Tuning the volume per atom of LiCl (rock salt) by biaxial strain in the (110) plane

The question was at which biaxial strain in the (110) plane the volume per atom of LiCl (rock salt) reaches 16.57 Å³, within 0.03 Å³. We answered it with PBEsol calculations in VASP. Runs were only possible at 0, +0.8, +1.6 and +2.4 %.

We started at 0 %, which gave 16.20 Å³. Because stretching a crystal usually gives it more volume and the last result was too low, the next setting followed directly: +0.8 %. Its run gave 16.39 Å³. A straight line through the last two runs reached the target at about +1.56 %. The nearest available setting was +1.6 %, which gave 16.58 Å³. This was within the tolerance, so the search ended after three runs.